## Finding the biaxial strain in the (100) plane that gives MnFe2Ni9 (Cmmm) its target volume per atom

The question for MnFe2Ni9 (Cmmm) is at which biaxial strain in the (100) plane its volume per atom reaches 10.49 Å³, within 0.03 Å³. We answer it with PBEsol calculations in VASP. We can run the calculations at -1.5, 0, +1.5 and +3 % and at no other settings.

The first run, at 0 %, gives 10.69 Å³.
So far the result is too high. We know that stretching a crystal usually gives it more volume, so that points to -1.5 % as the next setting. It gives 10.49 Å³.
That result is within the tolerance, which wraps up the search after two runs.